Search among crystals that contain lithium for a given band gap

Among 9 crystals that contain lithium, a crystal with a band gap of 3.754 eV ± 0.100 eV is sought. Candidates are calculated one by one with LDA (VWN) in FLEUR. Lattice parameters and atomic positions come from an earlier relaxation with PBE. The mean atomic mass of each candidate is already known:

```json
[
  {"candidate": "Li2MoSnO6 (R3)", "mean atomic mass (u)": 32},
  {"candidate": "Li6CdO4 (P4_2/nmc)", "mean atomic mass (u)": 20},
  {"candidate": "Li6BiP (P-6m2)", "mean atomic mass (u)": 35},
  {"candidate": "LiIn (Fd-3m)", "mean atomic mass (u)": 61},
  {"candidate": "LiMgAuPd (F-43m)", "mean atomic mass (u)": 84},
  {"candidate": "CaLiY6 (P-6m2)", "mean atomic mass (u)": 73},
  {"candidate": "LiBi (P4/mmm)", "mean atomic mass (u)": 108},
  {"candidate": "Li2O (antifluorite)", "mean atomic mass (u)": 10},
  {"candidate": "LiCdF3 (cubic perovskite)", "mean atomic mass (u)": 35}
]
```

Earlier results for crystals that contain lithium show that those with a higher mean atomic mass mostly have a smaller band gap. This guides the choice of candidates.

Starting with LiCdF3 gives 2.361 eV. Since the result falls short of the target, the search turns to Li2O, whose mean atomic mass is lower, at 10 u. Its result is 4.802 eV. From the last two results, a linear estimate places the target at a mean atomic mass of about 21 u. The candidate nearest to this is Li6CdO4, with a mean atomic mass of 20 u. It gives 2.674 eV. Search ended without a match. From the results obtained and the search rule, the wanted crystal should have a mean atomic mass between 10 u and 20 u. No untried candidate falls in this interval. Closest result: Li2O, with 4.802 eV.